To find the biaxial strain in the (11-20) plane at which Co3Cu (P-3m1) has an in-plane stress of 2.6 GPa (within 0.6 GPa), I did a series of PBEsol runs with VASP. We can run at -1.5, -0.75, +0.75 and +1.5 %, but not at anything in between or beyond those.

To begin with I did a run at -1.5 % and got -6.0 GPa. So far the value had come out too low. As more stretching needs more tensile stress, the sensible next step was -0.75 %, and that run gave -3.0 GPa. Fitting a straight line to the last two runs points to about +0.65 %. The run at +0.75 %, as close to that as the settings allow, gave 3.0 GPa. That falls within the tolerance, so no further runs were needed.